Among 9 crystals that contain sulfur, one with a band gap of 2.06 eV within 0.08 eV is searched for. Each candidate is calculated in turn with HSE06@PBE using GPAW. All structures had been relaxed with PBEsol before the values were calculated.

Known values of the mean atomic mass for all candidates are as follows.

```
candidate          mean atomic mass (u)
Zn6Cd2TeSeS6 (Pm)                  63.5
NbTl3Se2S2 (Fmm2)                 116.0
KGaTeS (R3m)                       67.1
Mg5Cd3S8 (P222)                    44.7
NaLiS2 (P-6m2)                     23.5
Zn6Te2SeS3 (P3m1)                  68.6
MgHg2S3 (I-4m2)                    86.9
Be2HgS3 (P3m1)                     52.5
Ge2SeSO6 (Pm)                      35.2
```

Earlier results for crystals that contain sulfur show that those with a higher mean atomic mass mostly have a smaller band gap. This is used to guide the choice of candidates.

1. First, Zn6Cd2TeSeS6 is calculated. Its band gap is 1.50 eV.
2. This is too low, so a crystal with a lower mean atomic mass is taken next: Mg5Cd3S8, with 44.7 u. It gives 3.41 eV.
3. From a straight line through the two latest results, a mean atomic mass of about 58.0 u is expected. Of the remaining crystals, Be2HgS3 (52.5 u) is nearest, giving 2.16 eV.

For the target of 2.06 eV, the search was concluded without a result. It is inferred from the computed values and the search rule that a mean atomic mass between 52.5 u and 63.5 u would be needed. No untried candidate is found in that window. The closest computed value, 2.16 eV, belongs to Be2HgS3.